For Sr4CaO5 (I4/m), we seek the share of Sr replaced by Ba giving a lattice parameter a of 8.2914 Å, with a tolerance of 0.0200 Å, from HSE06 calculations carried out in the unnamed plane-wave code. Calculations are available only at 0, 25, 50, 75 and 100 %.

The first run, at 25 %, gives 8.1640 Å. The result lies below the target. To establish the direction, a second run at 0 % is needed, and it gives 8.0377 Å. A straight line through the two most recent points meets the target near 50 %. The run at 50 %, the nearest possible setting, yields 8.2870 Å. The result meets the target of 8.2914 Å within the tolerance, ending the search after three runs.